The pressure of CdS (wurtzite) should come to 0.9 GPa (tolerance 0.1 GPa). The uniaxial strain along z is varied, and each setting is calculated with LDA in the unnamed code. We can set up runs at -3, -2.4, -1.8, -1.2 and -0.6 % and at no other setting.

Beginning with -2.4 %, the value comes out at 1.7 GPa.
Current value too high. As stretching a crystal lowers the pressure in it, -1.8 % is the setting to try now. It gives 1.3 GPa.
Straight-line estimate: -1.20 %. The run at -1.2 %, nearest to it, yields 0.8 GPa.
This meets the target of 0.9 GPa. Search ends.